To establish the thickness of a film with (10-10) faces that gives LiBr (wurtzite) a mean nearest-neighbour distance of 2.455 Å, within 0.002 Å, a series of PBEsol calculations is run in VASP. Calculations are available only at 3.6, 7.2, 10.7 and 14.3 Å.

A first calculation at 7.2 Å yields 2.430 Å. The value is too low, and one run alone does not indicate the direction of change. A second run at 3.6 Å is therefore made, giving 2.426 Å. Since the previous step took the result further from the target, a setting on the other side is tried next. At 10.7 Å, the result is 2.455 Å. This satisfies the tolerance. The search therefore ends, having required three runs in total.